At which biaxial strain in the (001) plane does the mean nearest-neighbour distance of KI (CsCl type) come to 3.811 Å, within 0.004 Å? We answer this with PBE calculations in Quantum ESPRESSO. Calculations are only available at the following settings: 0, +1, +2 and +3 %.

To begin with, we calculate at 0 % and get 3.739 Å. The value so far is too low. Since stretching a crystal usually moves its atoms apart, the next setting to try is +2 %, which gave 3.785 Å.

Following a straight line through the last two runs, the target falls at about +3.1 %. So the next run is at +3 %, the nearest available setting, giving 3.809 Å. That falls within the tolerance, which finishes the search after three runs.

All of the runs mentioned above are gathered in the following table, in the order they were made.

```
strain (%)  mean nearest-neighbour distance (Å)
0                                         3.739
2                                         3.785
3                                         3.809
```